The question is at which thickness of a film with (10-10) faces the net spin moment per atom of CrTe (NiAs type) comes to 1.84 μB to within 0.01 μB. It is answered by calculations with PBEsol in Quantum ESPRESSO 7.5. The available settings are limited to 3.5, 7, 10.5 and 14 Å, and each run uses one of these.

First setting: 10.5 Å. Result: 1.80 μB.

Below target, direction unknown. Second run at 7 Å: 1.84 μB. This is within the tolerance, and the search ends.